Adjusting thickness of a film with (0001) faces to reach a chosen density of states near the Fermi level in CrSn2 (P6_422)

I wanted to find the thickness of a film with (0001) faces at which the density of states near the Fermi level of CrSn2 (P6_422) reaches 0.908 states/eV per atom, within 0.006 states/eV per atom, using LDA calculations in VASP. I took the structures from an earlier relaxation at the PBEsol level. Calculations can be carried out at 5, 7.4, 9.9 and 12.4 Å and at no other setting.

The first run, at 9.9 Å, gave 0.871 states/eV per atom.

The value is below the target. To find the direction, I tried 7.4 Å, which gave 0.803 states/eV per atom.

The direction was wrong, so the next run was at 12.4 Å. It gave 0.911 states/eV per atom.

The result lies within the tolerance of the target, so no further runs are needed.